Locating a required formation energy among crystals of space group P4/mmm

This search aims to identify, among 11 crystals of space group P4/mmm, one whose formation energy equals -2.501 eV/atom within 0.090 eV/atom. The formation energy of each candidate is computed individually with PBEsol in GPAW. The following table gives, for each candidate, the mean nearest-neighbour distance taken from earlier calculations.

```
candidate  mean nearest-neighbour distance (Å)
MnFePt6                                 2.7265
HfAl2PbO6                               1.9855
ZnSiP2                                  2.6180
ZrWSe4                                  2.6954
Ba2FeHgO4                               2.2306
MnFePd6                                 2.7038
TaWN2                                   2.1610
MnFeNi6                                 2.4665
CoNiSn2                                 2.6946
Ca2SO                                   2.6457
NaLaSn2O6                               2.1707
```

In earlier results for crystals of space group P4/mmm, the formation energies and mean nearest-neighbour distances mostly rise together: a larger mean nearest-neighbour distance goes with a higher formation energy. The search draws on this. The first candidate is ZnSiP2, with a calculated formation energy of 0.350 eV/atom. As the value is too high, a candidate with a smaller mean nearest-neighbour distance is selected, namely HfAl2PbO6, with 1.9855 Å. Its result is -2.538 eV/atom. The result matches the target of -2.501 eV/atom within the tolerance, so this crystal is the one sought, found after two runs.